# A wanted work function within a set of films with (110) faces

Using GPAW with PBEsol, we calculate the work function of one candidate at a time until one of the 12 films with (110) faces comes within 0.05 eV of 3.88 eV. For each candidate, the mean nearest-neighbour distance is known from previous calculations. We list these values first.

| candidate | crystal structure | film | mean nearest-neighbour distance (Å) |
|---|---|---|---|
| Al2CoCu(110) | P4/mmm | 8.0 Å | 2.4368 |
| GaCoAgAu(110) | P4mm | 6.1 Å | 2.5048 |
| SrSi2(110) | I4_1/amd | 14.0 Å | 2.5964 |
| TiMoSi2(110) | P2_1/m | 9.2 Å | 2.4519 |
| MnAlAu2(110) | Heusler | 6.7 Å | 2.7141 |
| TiGa(110) | P4/mmm | 21.6 Å | 2.7677 |
| LiBi(110) | P4/mmm | 14.1 Å | 3.0750 |
| AgSn2(110) | I4/mmm | 11.4 Å | 2.8881 |
| Na3Bi(110) | Fm-3m | 8.1 Å | 3.1614 |
| Al2CoAg(110) | P4/mmm | 6.0 Å | 2.5212 |
| ScTaGa2As2(110) | F222 | 8.8 Å | 2.5827 |
| LaB6(110) | Pm-3m | 5.8 Å | 1.8692 |

Among films with (110) faces, a larger mean nearest-neighbour distance has mostly gone with a smaller work function in earlier results. This tells us where to look first.

The first candidate is MnAlAu2(110), and its work function comes out as 4.66 eV.

To bring the result down, we pick a crystal with a larger mean nearest-neighbour distance, namely Na3Bi(110) at 3.1614 Å. The calculation gives 3.58 eV.

Fitting a straight line through the last two points, we aim for a mean nearest-neighbour distance of about 3.0372 Å. That leads us to LiBi(110) (3.0750 Å), which gives 3.90 eV.

This crystal is the one we were looking for, since its result lies within the tolerance of the target.